To answer at which share of O replaced by S the volume per atom of LiAgO (I4/mmm) reaches 17.574 Å³ within 0.500 Å³, runs with PBE in the unnamed code are carried out. Only the settings 0, 25, 50, 75 and 100 % were available for the runs.

A first run is made at 0 % and gives 13.685 Å³. Because the opening run already used the outermost setting and came out too low, the search could move in one direction only. The next run used 25 %, with the result 15.758 Å³. Linear estimation from the last two runs gives about 47 %. Of the available settings, 50 % lies nearest, and it yields 17.677 Å³. The tolerance is satisfied at this point, which concludes the search.